The task is to find which of 10 crystals that contain chlorine reaches a minimum direct gap of 4.4 eV ±0.1 eV. Candidates are run one by one with PBE+D3 in CP2K 2026.2. The structures were relaxed with PBE beforehand. Each candidate's mean atomic mass is known in advance:

| candidate | structure | mean atomic mass (u) |
|---|---|---|
| K4I3Cl | Pm-3m | 71.6 |
| Li4I3Cl | Pm-3m | 55.5 |
| NaLiCl2O8 | Amm2 | 19.1 |
| Cs2NaAuCl6 | I4/mmm | 69.8 |
| KClO4 | Pnma | 23.1 |
| Na2Ag2BrCl3 | Pmm2 | 56.0 |
| Li2Ag2BrCl3 | Pmm2 | 52.0 |
| Na4I3Cl | Pm-3m | 63.5 |
| Cs2LiCl3 | Cmcm | 63.2 |
| Ag4I3Cl | Pm-3m | 106.0 |

Earlier results for crystals that contain chlorine show that a higher mean atomic mass mostly goes with a smaller minimum direct gap, which guides the choice here.

1. Starting with K4I3Cl: 4.0 eV.
2. As the value fell short of the target, Na4I3Cl, whose mean atomic mass is lower at 63.5 u, was calculated next and gave 3.8 eV.
3. That went against the rule of thumb: Na4I3Cl is further from the target, so more than the mean atomic mass matters. As the value fell short of the target, Li4I3Cl, whose mean atomic mass is lower at 55.5 u, was calculated next and gave 4.4 eV.

This crystal fits, so the search stops.